A target volume per atom among crystals of two elements

The search covers 12 crystals of two elements, looking for a volume per atom of 16.688 Å³ give or take 0.300 Å³. Each candidate is calculated in turn, with HSE03 in the unnamed plane-wave code.

Below are the candidates and their already known mean atomic mass.

\begin{tabular}{lr}
\hline
candidate & mean atomic mass (u) \\
\hline
Al2Pd (P-62m) & 53.5 \\
InAg (Pmma) & 111.3 \\
Ti4W5 (P-3m1) & 123.4 \\
In3Ag5 (Amm2) & 110.5 \\
NbMo3 (Immm) & 95.2 \\
In7Ag (P-6m2) & 114.0 \\
AuSi4 (Ccce) & 61.9 \\
AlNi (CsCl type) & 42.8 \\
TiMo3 (Immm) & 83.9 \\
CoSi2 (fluorite) & 38.4 \\
WMo3 (Immm) & 117.9 \\
V3Co (Pm-3n) & 52.9 \\
\hline
\end{tabular}

Earlier results suggest a rule for crystals of two elements. Those with a higher mean atomic mass mostly show a larger volume per atom, and the next candidate is picked accordingly. First candidate: InAg. It gives 20.786 Å³. Above the target, so the search moves to a lower mean atomic mass. TiMo3, with 83.9 u, gives 15.449 Å³. A straight line through the last two results puts the target at a mean atomic mass of about 90.3 u. Of those left, NbMo3 comes nearest (95.2 u) and gives 15.954 Å³. Joining the last two points with a straight line gives a mean atomic mass near 111.6 u. In3Ag5, with 110.5 u, is nearest among the rest and gives 19.649 Å³. The search ended without a match. The results so far and the rule guiding the search put the mean atomic mass of the wanted crystal between 95.2 u and 110.5 u. No untried candidate falls in that range. The closest result was that of NbMo3, at 15.954 Å³.